### Search among crystals of space group Pnma by mean nearest-neighbour distance

A mean nearest-neighbour distance of 2.072 Å, within 0.070 Å, is the target for a search among 13 crystals of space group Pnma. Each candidate is calculated in turn with PBEsol in Quantum ESPRESSO 7.5.

The mean atomic mass is already known for each candidate and is listed below.

\begin{tabular}{lr}
\hline
candidate & mean atomic mass (u) \\
\hline
Fe3C & 44.9 \\
LaBO3 & 39.5 \\
NaNbO3 & 32.8 \\
BaZrS3 & 64.9 \\
BaI2 & 130.4 \\
ZnSeO3 & 38.5 \\
Co2P & 49.6 \\
ZnSO4 & 26.9 \\
BaCl2 & 69.4 \\
PbCl2 & 92.7 \\
HfPtSi & 133.9 \\
PbBr2 & 122.3 \\
BaBr2 & 99.0 \\
\hline
\end{tabular}

Among crystals of space group Pnma, a higher mean atomic mass has mostly gone with a larger mean nearest-neighbour distance in earlier results. The choice of candidate is guided by this.

A value of 2.645 Å is calculated for the first candidate, BaZrS3. With the result too high, NaNbO3 is calculated next, as its mean atomic mass of 32.8 u is lower. The value obtained is 2.064 Å. The target of 2.072 Å is met, so this is the crystal that was looked for.